For MgSn3O4 (P4mm), the aim is to find the pressure at which the minimum direct gap comes to 1.268 eV within 0.030 eV. Calculations with LDA, carried out in CP2K, settle the matter. The geometries on which these values rest were obtained earlier by relaxation with PBE+D3(BJ). The search is confined to the settings 0, 2, 4, 6 and 8 GPa, since these are the only ones at which a run can be made.

We begin at 0 GPa, where the calculation gives 1.835 eV. The search began at an end of the available settings, where the result proved too high. With every remaining option on the opposite side, the natural next step was 4 GPa, and it produced 1.619 eV. Moving on in the same direction, as the last step did not go far enough, we reach 6 GPa, where the calculation gives 1.423 eV. A linear estimate from the last two results places the target at about 7.6 GPa, so the next run is made at 8 GPa, the closest setting available, and gives 1.254 eV. That is close enough to 1.268 eV, so no further run is needed.